This section determines the pressure that brings the lattice parameter b of TiNbV2O8 (P2/m) to 2.868 Å, to within 0.001 Å, using LDA as implemented in SIESTA 5.4.2. Calculations are available only at the settings 0, 2.5, 5 and 7.5 GPa.

The first run, at 0 GPa, gives 2.886 Å. The value so far is too high. Since pressure usually shortens the lattice parameters, the next run used 2.5 GPa, which gave 2.876 Å. The last two results, joined by a straight line, point to about 4.5 GPa. Since the nearest available setting is 5 GPa, the next run is made there. It gives 2.867 Å. This meets the target of 2.868 Å within the tolerance, and the search concludes after three runs.